Determination of the strain along [11-20] under uniaxial stress that yields a prescribed band gap in MgBe2P2 (P-3m1)

For MgBe2P2 (P-3m1), the strain along [11-20] under uniaxial stress giving a band gap of 1.230 eV within 0.010 eV is searched for, using HSE06@PBE as implemented in GPAW 26.7.0. Prior to these calculations, the structures were relaxed with LDA. The settings considered here are restricted to -2.4, -1.6, -0.8 and 0 %.

At −1.6 %, a value of 1.118 eV is obtained. The result falls short of the target. A second run, at −2.4 %, is needed to establish the direction, and it gives 1.033 eV. From a straight line through the two most recent results, the target is expected at about −0.55 %. The run is made at −0.8 %, the nearest available setting, and gives 1.198 eV. The last step went in the right direction but not far enough, so 0 % is tried next. It gives 1.273 eV. The results for −0.8 % and 0 % lie on either side of 1.230 eV, and no other settings are available between them. Since both miss the tolerance, the search is concluded without success. The closer result, 1.198 eV, belongs to −0.8 %, and a linear estimate places the target near −0.46 %.